## Protocol: finding a chosen minimum direct gap within a set of crystals of space group R3m

Target: a minimum direct gap of 2.01 eV, within 0.06 eV, among 11 crystals of space group R3m. Method: r2SCAN in VASP, one candidate per run.

Earlier calculations give the volume per atom for every candidate, as the following table shows.

```
candidate    volume per atom (Å³)
Ge3Sn2Te4Se                 28.98
RbBrO3                      17.89
NaAsNCl                     15.97
AlIn4P5                     24.62
NaAsIN                      19.35
LiAlTe2                     29.89
Zn2TeSe                     25.62
Zn6CdTe4Se3                 26.86
Al2Ga2Sb3As                 27.51
Ga4CdSb4Se                  28.88
Zn8Se5S3                    21.50
```

The choice of candidates is guided by a trend seen in earlier results for crystals of space group R3m: where the volume per atom is larger, the minimum direct gap is mostly smaller. Candidate 1 is Zn8Se5S3, giving 1.94 eV. Since the value is too low, the next crystal should have a smaller volume per atom. The choice is NaAsIN, at 19.35 Å³, and it yields 1.15 eV. NaAsIN takes the value further from the target, not closer, which shows that the volume per atom is only part of the picture. The search carries on. Because the last result falls short of the target, NaAsNCl is taken next for its smaller volume per atom of 15.97 Å³. Its result is 2.05 eV. This crystal is the one that was looked for, so the search ends here.